### Finding a suitable density of states near the Fermi level among crystals of space group Cmmm

One by one, 12 crystals of space group Cmmm are calculated with r2SCAN+rVV10 in VASP, with the goal of finding a density of states near the Fermi level of 0.30 states/eV per atom within 0.03 states/eV per atom. Structural relaxation had been carried out beforehand with PBEsol, and these structures were used without change.

The known mean atomic mass of each candidate is shown below.

| candidate | mean atomic mass (u) |
|---|---|
| CuRh | 83.23 |
| NbSnO4 | 45.94 |
| La3Pb7 | 186.71 |
| HfSnS4 | 70.91 |
| Mn2AlB2 | 31.70 |
| La3Ge7 | 92.51 |
| LaIn2Ni | 106.81 |
| Co2NiPt | 92.91 |
| CuIr | 127.88 |
| CrCu5 | 61.62 |
| HfWS4 | 81.76 |
| Al3Pt | 69.01 |

Within crystals of space group Cmmm, earlier results link a higher mean atomic mass to a higher density of states near the Fermi level in most cases, which offers a guide for the search.

The first candidate is LaIn2Ni, and its density of states near the Fermi level comes out as 0.62 states/eV per atom. Being above the target, this result leads us to Al3Pt, which has a lower mean atomic mass of 69.01 u. The calculation returns 0.30 states/eV per atom. This crystal is therefore the one being looked for, and the search stops.